Target: a substitution energy of 0.84 eV, tolerance 0.10 eV, among 9 bismuth-doped crystals that contain tin. The calculations use PET-OMat-S in UPET 0.3.1 and treat one candidate at a time.

Earlier calculations supply the distances to the site's neighbours listed here for all candidates.

| candidate | crystal structure | defect | mean distance to neighbours (Å) |
|---|---|---|---|
| Cu2ZnSnS4 | I-4 | Bi-doped, cell of 32 atoms | 2.71 |
| Ti3SnS8 | – | Bi-doped, sheet, cell of 36 atoms | 2.73 |
| SnGeSiC | P3m1 | Bi-doped, cell of 36 atoms | 2.47 |
| SiGe2Sn3N8 | Pm | Bi-doped, cell of 42 atoms | 2.22 |
| SiGe3Sn2N8 | Pm | Bi-doped, cell of 28 atoms | 2.16 |
| MgSnSb2 | R3m | Bi-doped, cell of 28 atoms | 3.05 |
| Si2Ge5Sn | P3m1 | Bi-doped, cell of 32 atoms | 2.71 |
| Ge7Sn | R3m | Bi-doped, cell of 32 atoms | 2.75 |
| Cu2ZnSnSe4 | I-42m | Bi-doped, cell of 32 atoms | 2.80 |

In bismuth-doped crystals that contain tin, a larger distance to the site's neighbours usually comes with a lower substitution energy, according to earlier results. The search relies on this. The search begins with Bi-doped SiGe2Sn3N8, whose substitution energy is 2.61 eV. The value is too high. Next comes Bi-doped Cu2ZnSnS4, with a larger distance to the site's neighbours of 2.71 Å, and it gives 2.25 eV. That is too high, so the next candidate has a larger distance to the site's neighbours: Bi-doped MgSnSb2, at 3.05 Å. It gives 0.47 eV. The result falls short of the target. We move to a smaller distance to the site's neighbours and pick Bi-doped Cu2ZnSnSe4 (2.80 Å), which gives 0.80 eV. This crystal meets the target of 0.84 eV. The search ends after four runs.